Question: what strain along [0001] under uniaxial stress gives AlBAsN (R3m) a density of 4.358 g/cm³, within 0.005 g/cm³? Runs at several settings with PBEsol in Quantum ESPRESSO answer it. Possible runs are restricted to the settings -3, -2, -1 and 0 %.

Starting at 0 %, the value comes out as 4.261 g/cm³.

The value so far is too low. Since stretching a crystal usually lowers its density, the next setting should lie on the side that corrects this, so the next run uses −2 %. It gives 4.325 g/cm³.

The linear estimate from the last two runs is about −3.0 %. The nearest setting that can be used is −3 %. It gives 4.356 g/cm³.

With this, the target 4.358 g/cm³ is met within the tolerance. The search is complete.